**Screening crystals of space group I4/mmm by mean nearest-neighbour distance**

Which of 10 crystals of space group I4/mmm has a mean nearest-neighbour distance of 2.7548 Å, within 0.0200 Å? The mean nearest-neighbour distance is calculated with MACE-MPA-0 in MACE, one candidate at a time. Candidates with their known mean atomic mass:

| candidate | mean atomic mass (u) |
|---|---|
| Li2Nb2PbO7 | 43.2 |
| CdFe4P4S | 49.2 |
| BaMg2Sb2 | 85.9 |
| TiPd7 | 99.1 |
| Ag3Pt4 | 157.7 |
| InCd2AsO2 | 74.4 |
| YPd2Ge2 | 89.4 |
| Co2NiCu | 60.0 |
| WAs2 | 111.2 |
| Sc2MnS4Cl2 | 38.2 |

Earlier results for crystals of space group I4/mmm suggest that a higher mean atomic mass usually comes with a larger mean nearest-neighbour distance. The search uses this. First: Li2Nb2PbO7. Result: 2.0681 Å. Since the value is too low, TiPd7 is tried next for its higher mean atomic mass of 99.1 u. It gives 2.7515 Å. TiPd7 meets the target with 2.7515 Å, after two runs.